A target density among crystals of space group I4/mmm that contain silicon

The question: which of 12 crystals of space group I4/mmm that contain silicon has a density of 9.134 g/cm³, within 0.090 g/cm³? We calculate the density with MACE-MPA-0 in MACE 0.3.16, one candidate at a time.

The table below gives the mean atomic mass of each candidate, which is known beforehand.

```json
[
  {"candidate": "Co2Ni3Si10", "mean atomic mass (u)": 38.32},
  {"candidate": "YNi2Si2", "mean atomic mass (u)": 52.49},
  {"candidate": "NiSi2", "mean atomic mass (u)": 38.29},
  {"candidate": "ScNi2Si2", "mean atomic mass (u)": 43.70},
  {"candidate": "YRh2Si2", "mean atomic mass (u)": 70.18},
  {"candidate": "CeNi2Si2", "mean atomic mass (u)": 62.74},
  {"candidate": "Hf4Co4Si7", "mean atomic mass (u)": 76.42},
  {"candidate": "Na2La2Si3O10", "mean atomic mass (u)": 33.41},
  {"candidate": "Ni2IrSi6", "mean atomic mass (u)": 53.12},
  {"candidate": "LaMn2Si2", "mean atomic mass (u)": 60.99},
  {"candidate": "Ca2SiO4", "mean atomic mass (u)": 24.61},
  {"candidate": "LaNi2Si2", "mean atomic mass (u)": 62.49}
]
```

The choice is guided by earlier results for crystals of space group I4/mmm that contain silicon, in which those with a higher mean atomic mass mostly have a higher density.

First up is YRh2Si2, with a density of 7.029 g/cm³. That is too low, so next we take a crystal with a higher mean atomic mass: Hf4Co4Si7, whose mean atomic mass is 76.42 u. It gives 9.183 g/cm³. That matches 9.134 g/cm³ within the tolerance, so this crystal is our answer.